AlIn2AsP2 (P3m1): the pressure that gives a mean nearest-neighbour distance of 2.4514 Å within 0.0020 Å is sought. Each run uses GFN1-xTB in tblite. Runs are possible only at 0, 0.5, 1 and 2 GPa.

First run at 0 GPa gives 2.4680 Å.

Current result: too high. Because pressure usually brings the atoms closer together, 1 GPa is the setting to try next. The run gives 2.4569 Å.

The last step helped but fell short. Going on to 2 GPa gives 2.4468 Å.

1 GPa and 2 GPa are adjacent settings whose results enclose 2.4514 Å. Neither is within tolerance, so the search stops without a match. 2 GPa is nearer, at 2.4468 Å. By linear interpolation the target would be reached at about 1.54 GPa.